## Search over biaxial strain in the (0001) plane for the volume per atom of TiNbMo2S8 (P3m1)

TiNbMo2S8 (P3m1), volume per atom. Want 18.123 Å³, within 0.040 Å³. Will scan biaxial strain in the (0001) plane. PBE+D3(BJ) calculations in VASP. Settings are limited to -1, 0, +1 and +2 %. Other values cannot be run.

Run 1, at 0 %, gives 17.820 Å³.
Value too low at this point. Stretching a crystal usually gives it more volume, so we try +1 % next. The run gives 18.119 Å³.
This is within the tolerance of the target. The search ends.